**Exercise: the strain along [11-20] under uniaxial stress that gives Zn2Cd3S5 (R3m) a chosen volume per atom**

Exercise: at which strain along [11-20] under uniaxial stress does the volume per atom of Zn2Cd3S5 (R3m) reach 23.83 Å³, within 0.02 Å³? Calculations with PBE in VASP answer this. The available settings are limited to -2, -1, 0, +1 and +2 %.

Start at 0 %: the result is 23.66 Å³. With the value too low and given that stretching a crystal usually gives it more volume, the search moves to +1 %. Result: 23.74 Å³. The last two runs, joined by a straight line, meet the target at about +2.1 %. At +2 %, the nearest setting, the result is 23.82 Å³. This matches 23.83 Å³ within the tolerance, which ends the search.